A change in volume per atom of 4.8 %, within 0.1 %, is sought among 10 chlorine-doped crystals. Candidates are calculated one after another with PBEsol in VASP. Earlier calculations give the distance to the site's neighbours of each candidate. The table below lists them.

| candidate | crystal structure | defect | mean distance to neighbours (Å) |
|---|---|---|---|
| VAg3Se3S | R3m | Cl-doped, cell of 32 atoms | 2.620 |
| LaTi2BiO6 | R32 | Cl-doped, cell of 30 atoms | 2.505 |
| Zn3Al2S6 | R3 | Cl-doped, cell of 33 atoms | 2.395 |
| HfB2 | P6/mmm | Cl-doped, cell of 24 atoms | 2.159 |
| Sn3Te2Se | P-3m1 | Cl-doped, cell of 24 atoms | 3.062 |
| ScZnInO4 | R3m | Cl-doped, cell of 28 atoms | 2.446 |
| RuO2 | P4_2/mnm | Cl-doped, cell of 24 atoms | 2.201 |
| Sn3TeSe2 | P-3m1 | Cl-doped, cell of 24 atoms | 3.113 |
| LiF | wurtzite | Cl-doped, cell of 36 atoms | 2.254 |
| Sn4P3 | R-3m | Cl-doped, cell of 28 atoms | 2.963 |

Earlier results for chlorine-doped crystals suggest a rule. A larger distance to the site's neighbours mostly comes with a smaller change in volume per atom. Candidates were chosen with this in mind.

First, Cl-doped Sn3TeSe2 is tried. It gives a change in volume per atom of 0.0 %. The value is too low. The search moves to a smaller distance to the site's neighbours. Cl-doped HfB2, with 2.159 Å, gives 4.8 %. The crystal meets the condition. The search took two runs.